**Locating the strain along [1-100] under uniaxial stress at which Ba4Ta2O9 (P6_3/m) reaches a target density**

This section describes a search: at which strain along [1-100] under uniaxial stress does the density of Ba4Ta2O9 (P6_3/m) come to 6.728 g/cm³, within 0.005 g/cm³? The calculations were done with PBEsol, using the unnamed plane-wave code. For this question the available settings are -2.4, -1.2, 0, +1.2 and +2.4 %. Intermediate values cannot be run.

At −2.4 %, the first calculation gives 6.779 g/cm³. The result so far is too high, and stretching a crystal usually lowers its density. On that basis the search continues with 0 %, which returns 6.727 g/cm³. That is close enough to the target of 6.728 g/cm³, and the search stops after two runs. Interpolation between the runs puts exactly 6.728 g/cm³ at roughly −0.05 %.